I am looking for the biaxial strain in the (001) plane at which the volume per atom of W2Si3Ge (Amm2) comes to 14.13 Å³ (within 0.03 Å³), using PET-MAD-S 1.6 in UPET. My runs are restricted to 0, +0.8, +1.6 and +2.4 %.

At 0 % I get 13.76 Å³.

The value so far was too low. Since stretching a crystal usually gives it more volume, I moved to +1.6 %, on the side this points to, and obtained 14.12 Å³. Since this is within the tolerance, no further runs were needed.